At what strain along [001] under uniaxial stress does the volume per atom of SiO2 (rutile) reach 8.028 Å³, within 0.005 Å³? Calculations with PBEsol in CP2K answer this question. The settings open to calculation are 0, +1, +2 and +3 %.

We begin at 0 %. The result is 7.963 Å³. The value so far is too low. It is known that stretching a crystal usually gives it more volume. The next setting is therefore +1 %, on the side this points to. It gives 7.996 Å³.

A linear estimate from the last two runs puts the target near +2.0 %. We run at +2 %, the closest available setting, and obtain 8.029 Å³. The result falls within the tolerance around the target. The search is complete after three runs.

The complete sequence of runs is given in the table that follows. Each row corresponds to one run, in chronological order.

| strain (%) | volume per atom (Å³) |
|---|---|
| 0 | 7.963 |
| 1 | 7.996 |
| 2 | 8.029 |